Crystals of three elements screened by volume per atom

We have 12 crystals of three elements to choose from. We want one with a volume per atom of 12.304 Å³, give or take 0.700 Å³. Each candidate is calculated in turn with MS0 in VASP 6.6.1.

For each candidate we already know the mean atomic mass. The table lists it.

```
candidate,structure,mean atomic mass (u)
KNbO3,R3m,36.0
TiNiSi4,R-3m,36.5
TaVN2,P-6,65.0
Hg4Se3S,P-43m,133.9
Ba3MgO,Pm-3m,90.5
Ga3AsP2,Imm2,57.7
AlGaSe5,I-4,70.2
Nb6As5P,P-62m,80.3
TaNbN2,P-6,75.5
NaNbO3,P4mm,32.8
Mo3As2P,R32,78.1
ZrTiO4,I-4m2,33.8
```

Earlier results give us a rule of thumb for crystals of three elements. When the mean atomic mass is higher, the volume per atom is mostly larger too. This guides which candidate we try. We start with AlGaSe5. The result is 25.780 Å³. That is too high. So next we pick a crystal with a lower mean atomic mass: NaNbO3, at 32.8 u. It gives 12.531 Å³. The search is over after two runs: this crystal is the one we were looking for.